### Finding the biaxial strain in the (0001) plane that gives GaAlN2 (R3m) a chosen band gap

At which biaxial strain in the (0001) plane does the band gap of GaAlN2 (R3m) reach 2.86 eV, within 0.01 eV? Calculations with PBE in SIESTA answer this. Before these calculations, the structures had been relaxed with another method, PBEsol. Calculations are available only at the following settings: -1.6, -0.8, 0, +0.8 and +1.6 %.

The search begins at 0 %, where the result is 2.81 eV.
Too low, then. One result alone does not show the direction, so the next run is at -0.8 %. The result is 2.86 eV.
That is close enough to 2.86 eV, and the search stops after two runs.